**Searching crystals of four elements for a target formation energy**

This section looks for a crystal among 10 crystals of four elements whose formation energy is -0.41 eV/atom, within 0.03 eV/atom. Candidates are calculated one after another with optB88-vdW in CP2K 2026.2. For each candidate, the mean nearest-neighbour distance is already known from earlier calculations:

| candidate | structure | mean nearest-neighbour distance (Å) |
|---|---|---|
| Hf3Ti2WN6 | C2/m | 2.1823 |
| TaNbCN | P-6m2 | 2.2373 |
| Nb2W2TeSe7 | Pm | 2.5935 |
| TiNbWSi6 | P2 | 2.5531 |
| TiTaCN | P3m1 | 2.2095 |
| NbMo3Se3S5 | P3m1 | 2.4930 |
| ScHfV2W2 | Imm2 | 2.7805 |
| Mo4TeSe4S3 | P3m1 | 2.5341 |
| WMoSeS3 | P3m1 | 2.4467 |
| GeSnSe2S2 | P3m1 | 2.6200 |

The choice of candidates follows a pattern seen in earlier results for crystals of four elements: a larger mean nearest-neighbour distance mostly comes with a higher formation energy. For ScHfV2W2, the first candidate, the result is 0.00 eV/atom. The result exceeds the target. Moving to a smaller mean nearest-neighbour distance, the next candidate is GeSnSe2S2 (2.6200 Å), which gives -0.26 eV/atom. Drawing a straight line through the last two points, the target lies near a mean nearest-neighbour distance of 2.5274 Å. The closest candidate left is Mo4TeSe4S3, at 2.5341 Å, with a result of -0.71 eV/atom. The last two results, joined by a straight line, point to a mean nearest-neighbour distance near 2.5914 Å. Next is Nb2W2TeSe7, whose mean nearest-neighbour distance of 2.5935 Å is the closest remaining. The result is -0.64 eV/atom. Outcome of the search: no match. From the guiding rule and the results so far, the mean nearest-neighbour distance sought is between 2.5935 Å and 2.6200 Å. Among the candidates that remain untried, none has a value in this range. Of all the computed crystals, GeSnSe2S2 came closest, at -0.26 eV/atom.